Among 11 films with (110) faces that contain platinum, one with a maximum atomic spin moment of 3.0 μB, within 0.1 μB, was sought by calculating candidates in sequence with VASP and PBE.

I list below the density of states near the Fermi level of the candidates, as known from earlier calculations.

```
candidate          crystal structure                     film  DOS within 0.2 eV of the Fermi level (states/eV per atom)
MnPtSb(110)                        –  11 Å, Mn at the surface                                                       0.41
Ni3CuPt2(110)                      –  12 Å, Cu at the surface                                                       1.46
Fe2PdPt(110)                    Pmmm                    8.8 Å                                                       0.93
CuAuPtRu(110)                   Pmm2                    9.0 Å                                                       1.15
MnGaFePt(110)                  F-43m                    4.2 Å                                                       1.27
VPtSi(110)              half-Heusler                    8.2 Å                                                       0.73
CoPt(110)                     P4/mmm                    3.8 Å                                                       1.46
TiCo2Pt(110)                       –   8 Å, Pt at the surface                                                       1.14
Fe5Ni4Pt(110)                   Pmmm                    6.3 Å                                                       0.88
Al2CoPtRu2(110)                 P4mm                    8.2 Å                                                       0.97
Mn3Cu2Pt5Sb5(110)                  –  11 Å, Cu at the surface                                                       0.44
```

Earlier results show a tendency among films with (110) faces that contain platinum: a higher density of states near the Fermi level mostly goes with a smaller maximum atomic spin moment. This served as a guide for the choice. A first calculation for MnPtSb(110) gave 4.0 μB. To bring the value down, I chose Fe5Ni4Pt(110), whose density of states near the Fermi level is higher at 0.88 states/eV per atom. Its result was 2.9 μB. That places the crystal within the tolerance, and the search among the candidates ended there.